The question is which of 14 crystals that contain aluminium reaches an elastic constant C11 of 54 GPa, within 10 GPa. I compute the candidates one by one with SevenNet-0+D3(BJ) in SevenNet 0.13.0. The formation energy of each candidate is known from earlier calculations and is listed below.

| candidate | structure | formation energy (eV/atom) |
|---|---|---|
| La2YAlO6 | R-3 | −3.4528 |
| ScAl2GaO6 | R3 | −2.9383 |
| AlGaIn2O6 | R-3 | −2.0198 |
| AlGa3In2P6 | P3m1 | −0.3282 |
| AlIn6Sb7 | R3 | −0.0425 |
| Al3Ga5Se6S2 | P3m1 | −0.6518 |
| LaYAlGaO6 | R3 | −3.1126 |
| AlGaBi2O6 | P-6m2 | −1.8033 |
| AlN | wurtzite | −1.5450 |
| AlHgAsSe | R3m | −0.3192 |
| AlInO3 | R3c | −2.3484 |
| ZnAl2SiAs4 | I-42m | −0.2929 |
| Al2SeS | R3m | −0.7804 |
| ScAl2GaN4 | P-42m | −1.3033 |

Among crystals that contain aluminium, those with a higher formation energy have mostly shown a lower elastic constant C11 in earlier results. I relied on this when selecting candidates. For AlGaIn2O6, the first candidate, I get 319 GPa. Too high, so next comes ZnAl2SiAs4 with a higher formation energy of −0.2929 eV/atom, giving 94 GPa. To bring the value down, I pick AlIn6Sb7, with a higher formation energy (−0.0425 eV/atom), and get 60 GPa. This crystal meets the target of 54 GPa, which ends the search.